Finding a crystal with the right ionisation energy among films that contain germanium

Let's find a crystal among 12 films that contain germanium whose ionisation energy is 5.3 eV, within 0.1 eV. We run GPAW 26.7.0 with PBE0@PBE on one candidate at a time. Before any of this, the structures had already been relaxed with r2SCAN.

We start from what earlier calculations tell us about the band gap of each candidate:

| candidate | crystal structure | film | band gap (eV) |
|---|---|---|---|
| Si5Ge(100) | Imm2 | 3.9 Å, H-capped | 3.6 |
| Al2SiGeO7(010) | Cm | 3.9 Å | 3.8 |
| SiGe(100) | Ama2 | 7.8 Å, H-capped | 2.4 |
| SiGe5(010) | Imm2 | 18.2 Å, H-capped | 1.8 |
| CaGaGeH(11-20) | P3m1 | 8.3 Å | 1.7 |
| Si2Ge3Sn(010) | Imm2 | 6.1 Å, H-capped | 2.3 |
| Ge3N4(0001) | P6_3/m | 7.7 Å | 2.8 |
| Ge6TeSe5(010) | Cm | 11.9 Å | 1.9 |
| SiGeO4(001) | P-42_1m | 11.2 Å | 3.7 |
| GeO2(0001) | P3_221 | 5.7 Å | 4.7 |
| ZrGeTe4(110) | Cmc2_1 | 11.6 Å | 1.6 |
| MgGeO2(001) | Pnma | 5.0 Å | 4.8 |

Earlier results for films that contain germanium show that those with a larger band gap mostly have a higher ionisation energy, and we use this to guide the choice.

We start with Al2SiGeO7(010), and its ionisation energy comes out as 7.5 eV.

Too high. Si2Ge3Sn(010), whose band gap is 2.3 eV, is smaller in band gap and gives 4.9 eV.

Linearly, the last two results point to a band gap near 2.5 eV. The closest candidate still open is SiGe(100) at 2.4 eV, which gives 5.2 eV.

This is the one, so we stop the search here.